# Adjusting pressure to reach a target mean nearest-neighbour distance in Ga2InP3 (Imm2)

Calculations at the PBEsol level in VASP 6.6.1 are used here to find at which pressure the mean nearest-neighbour distance of Ga2InP3 (Imm2) equals 2.3631 Å, within 0.0030 Å. We can run the calculations at 0, 2, 4 and 8 GPa, and at no other settings.

A first run at 0 GPa comes out at 2.3808 Å. Our value at this stage is too high, and pressure usually brings the atoms closer together. The next setting is therefore 4 GPa, with a result of 2.3453 Å.

Following a linear estimate from the last two results, the target lies near 2.0 GPa, so the next run is at 2 GPa. It gives 2.3622 Å. That is close enough to 2.3631 Å, and the search stops after three runs.